### Selection of a crystal with a target ionisation energy from films with (010) faces

Calculations with PBEsol+D3(BJ) in GPAW were performed for one candidate at a time, in order to identify among 12 films with (010) faces one whose ionisation energy is 4.4 eV, within 0.1 eV. Relaxation of the crystal structures had been carried out with PBE before these calculations. The candidates are listed below together with their band gap, as determined in earlier calculations.

| candidate | crystal structure | film | band gap (eV) |
|---|---|---|---|
| Li2AlGaO4(010) | C2/m | 7.2 Å | 2.55 |
| LiInSe2(010) | Pna2_1 | 17.1 Å | 1.65 |
| BaSeS(010) | Cc | 9.8 Å | 1.23 |
| GaInN2(010) | Pmc2_1 | 17.7 Å | 0.42 |
| Al2InAs3(010) | Imm2 | 18.7 Å | 0.78 |
| BiSeCl(010) | Pnma | 4.2 Å | 2.27 |
| Ge2Sn2C(010) | Cm | 5.9 Å | 0.39 |
| LiBC5(010) | Amm2 | 7.6 Å | 0.62 |
| Al5GaAs4P2(010) | Cm | 18.0 Å | 0.92 |
| Cd2HgTe2Se(010) | Imm2 | 9.2 Å | 0.93 |
| AlIn2As2P(010) | Cm | 6.3 Å | 0.59 |
| Al2CO(010) | Ima2 | 7.8 Å | 0.48 |

In the search, use was made of the tendency, seen in earlier results for films with (010) faces, of a larger band gap to go mostly with a higher ionisation energy.

First, Li2AlGaO4(010) was calculated, yielding an ionisation energy of 5.9 eV. A crystal with a smaller band gap was needed after this high value, and LiBC5(010), at 0.62 eV, was calculated, giving 5.1 eV. This result is too high, so a candidate with a smaller band gap was taken next: Ge2Sn2C(010), with a band gap of 0.39 eV. It gave 4.3 eV. This crystal is thus the one that was looked for, and no further candidates were calculated.